Screening crystals of space group Im-3m for a given density

The task is to find, among 12 crystals of space group Im-3m, a crystal with a density of 3.71 g/cm³, within 0.10 g/cm³. We calculate the density for one candidate after another, with PBE in VASP.

Each candidate comes with a known mean atomic mass, listed here.

```
candidate  mean atomic mass (u)
Pr4Hg                     152.8
Cr3B4                      28.5
GaSn4                     108.9
Si7Sn                      39.4
TaW3O4                     99.6
MnIn3                      99.8
Al4Co3Ni                   42.9
GaC4                       23.6
Ti4W                       75.1
Si4Sn                      46.2
Sr4Ir                     108.5
LiY3                       68.4
```

The choice is guided by what earlier results show for crystals of space group Im-3m. Within this group, a higher mean atomic mass mostly comes with a higher density.

We start the search with Cr3B4 and obtain 5.19 g/cm³.

That lies above the target, so we look for a lower mean atomic mass. The choice is GaC4, whose mean atomic mass is 23.6 u, and the result is 3.74 g/cm³.

That matches the target of 3.71 g/cm³, so this is the crystal we wanted, and the search is complete after two runs.